One at a time, 12 crystals of two elements are calculated with r2SCAN in the unnamed code until one reaches a maximum zone-centre phonon frequency without LO shift of 786 cm⁻¹, within 40 cm⁻¹. For guidance, the mean atomic mass of each candidate is given here.

| candidate | mean atomic mass (u) |
|---|---|
| HgSe (zinc blende) | 139.8 |
| HgTe (zinc blende) | 164.1 |
| SiGe (P6_3mc) | 50.4 |
| Ga2O3 (C2/m) | 37.5 |
| Ta2O5 (Pbam) | 63.1 |
| SiS2 (P3_221) | 30.7 |
| SiO2 (rutile) | 20.0 |
| ZnS (R3m) | 48.7 |
| TiO2 (Pbcn) | 26.6 |
| Al2O3 (Cmc2_1) | 20.4 |
| GaBi (rock salt) | 139.4 |
| Pt3Rh (Cu3Au type) | 172.0 |

Among crystals of two elements, earlier results link a higher mean atomic mass to a lower maximum zone-centre phonon frequency without LO shift in most cases. The search uses this.

The first run, on GaBi, yields 105 cm⁻¹. Too low, so the search moves to a lower mean atomic mass and takes SiS2 (30.7 u), which yields 544 cm⁻¹. Below the target. Next is SiO2, whose mean atomic mass is lower at 20.0 u, giving 957 cm⁻¹. Drawing a straight line through the two latest points gives a mean atomic mass near 24.4 u, so TiO2 (26.6 u) is next. It gives 823 cm⁻¹. This is the crystal the search was looking for.